**Screening crystals of space group R3m by volume per atom**

Calculations with PBEsol in VASP 6.6.1 are used to find which of 14 crystals of space group R3m has a volume per atom of 17.9 Å³, within 0.5 Å³. They are made for one candidate at a time. The mean atomic mass is already known for all candidates. It is listed in the following table.

```
candidate   mean atomic mass (u)
TiNbAsC                       57
AuSbSe2                      119
Si3GeO8                       24
CdGeCO                        53
Al7GaAg4                      58
B2AsN                         28
Al2TeC                        48
Sc2CuO4                       31
SbAs                          98
Zn2HgS3                       71
Zn3Cd2O5                      50
VCdSb2                       102
Si3Sn2C3                      45
Ga7Sb2As4P                    76
```

For crystals of space group R3m, previous results indicate that the mean atomic mass and the volume per atom tend to rise together, those with a higher mean atomic mass mostly having a larger volume per atom. We use this to pick candidates.

The first candidate is B2AsN, whose volume per atom comes out as 9.7 Å³. The value falls short, so we pick Ga7Sb2As4P, whose mean atomic mass is higher at 76 u. It yields 23.9 Å³. A straight line through the last two points meets the target at a mean atomic mass of about 56 u. The nearest candidate left, TiNbAsC with 57 u, gives 13.6 Å³. A straight line through the last two results puts the target at a mean atomic mass of about 65 u. Of the remaining candidates, Zn2HgS3 comes nearest, at 71 u, and it gives 21.2 Å³. Joining the last two results by a straight line, we expect the target at a mean atomic mass of about 65 u. Among those left, Al7GaAg4 (58 u) is nearest and gives 18.3 Å³. This crystal satisfies the search, which ends here after five runs.